We calculate the volume per atom of 14 crystals that contain arsenic one by one with PBEsol in VASP 6.6.1 until one reaches 14.154 Å³ within 0.700 Å³. We start from the known mean atomic mass of the candidates, listed below.

```
candidate           mean atomic mass (u)
In7Sb6As (R3m)                       115
Ga3AsP2 (Cc)                          58
B4AsP2N (Amm2)                        24
V2AsC (P6_3/mmc)                      47
Al2Ga2SbAs3 (Cmm2)                    67
AlB3Sb2As2 (Pm)                       57
Al3InSb2AsP (Cm)                      68
Cd2Sn2AsP3 (C2)                       79
ZnAgAsO4 (I-4)                        45
Ga2In4As5P (P3m1)                     84
Sr2AsF (P4/mmm)                       67
AlGaInSb2As (C2)                      88
Ga4As3P (Pmm2)                        67
AlGaIn2As2N2 (Pm)                     63
```

For crystals that contain arsenic, earlier results link a higher mean atomic mass to a mostly larger volume per atom, and the search relies on this link. The first candidate is Ga4As3P, and its volume per atom comes out as 21.984 Å³. The result is too high. A lower mean atomic mass points to ZnAgAsO4, with 45 u, and the calculation gives 14.597 Å³. With this value within the tolerance, the search has found its crystal after two runs.